Finding the biaxial strain in the (001) plane at which Ga2InAs3 (I-4m2) reaches a target density

The question addressed here is which biaxial strain in the (001) plane brings the density of Ga2InAs3 (I-4m2) to 5.32 g/cm³, to within 0.01 g/cm³, and it is answered by a series of PBEsol calculations with GPAW. Runs are available at -1.2, 0, +1.2 and +2.4 % and at no other setting.

At 0 %, the starting point of the search, the result is 5.38 g/cm³.

As the current result is too high and stretching a crystal usually lowers its density, the search continues on the side this indicates, with +2.4 %. That run gives 5.26 g/cm³.

From a straight line through the last two points, the target should lie at about +1.2 %. The closest setting that can be used is +1.2 %, which yields 5.32 g/cm³.

Since this falls inside the tolerance, the search ends, after three runs in total.